The target is a band gap of 1.286 eV, within 0.070 eV. The candidates are 10 crystals that contain rubidium. One candidate at a time is calculated with PBEsol in CP2K 2026.2.

For each candidate, the mean atomic mass is known in advance:

```
candidate	structure	mean atomic mass (u)
Cs3RbAu7Sn2	R3m	162
Rb3AgCl4	Pm-3m	63
RbLiSe	P4/nmm	57
Rb2SnPbCl6	P4/m	71
Rb4TiPtBr12	P-3m1	86
Rb3TaO8	I-42m	47
Rb3TaNb2O9	Cm	51
RbHf2GaO6	P4/mmm	61
Rb2KTaO8	I-42m	43
Rb2PdC2	P-3m1	60
```

Earlier results for crystals that contain rubidium show a trend. Those with a higher mean atomic mass mostly have a smaller band gap. This guides the choice of candidate.

1. The calculation for Rb3TaNb2O9 comes first. Its band gap is 2.144 eV.
2. This is above the target. The next candidate should have a higher mean atomic mass. The choice is Rb4TiPtBr12 (86 u), which gives 1.250 eV.

This is the crystal sought. The search stops after two runs.